The aim is to find the share of Rb replaced by Cs at which the mean nearest-neighbour distance of RbH (rock salt) reaches 3.19 Å, within 0.01 Å. Calculations with r2SCAN in GPAW are used to answer this. Calculations are available only at the settings 0, 25, 50, 75 and 100 %.

Starting at 50 %, the calculation produces 3.11 Å. A second point is needed, as the value is too low but one run cannot show which way to go. At 25 %, the result is 3.06 Å.

A straight line through the last two runs reaches the target at about 90 %. The nearest available setting is 100 %, which gives 3.19 Å. Since this value is within the tolerance of the target value, no further runs are needed.